For La4S5O (Cm), the biaxial strain in the (001) plane is varied until the volume per atom comes within 0.1 Å³ of 25.4 Å³, with each setting calculated in CP2K 2026.2 at the PBE level. The available settings are limited to -3.6, -2.4, -1.2 and 0 %, and no runs are possible at other values.

The first run is made at 0 % and gives 26.0 Å³.

Because stretching a crystal usually gives it more volume and the current value is too high, -2.4 % is chosen for the next run. It yields 25.4 Å³.

The target is met at -2.4 %, where the value is 25.4 Å³. The search required two runs.